Finding the biaxial strain in the (0001) plane that gives MgZnO2 (R3m) a chosen band gap

The question here is which biaxial strain in the (0001) plane brings the band gap of MgZnO2 (R3m) to 3.503 eV within 0.006 eV. It is answered with HSE06@PBE calculations in GPAW 26.7.0. All structures used here had first been relaxed with PBEsol. The choice is limited to -2, -1, 0, +1 and +2 %, because runs were possible only at these settings.

We start at 0 %, which gives 3.456 eV.

This is too low, and one run does not show which way to go, so a second run is made at -2 %. It gives 3.502 eV. The result lies close enough to 3.503 eV to count as a match, and the search stopped here.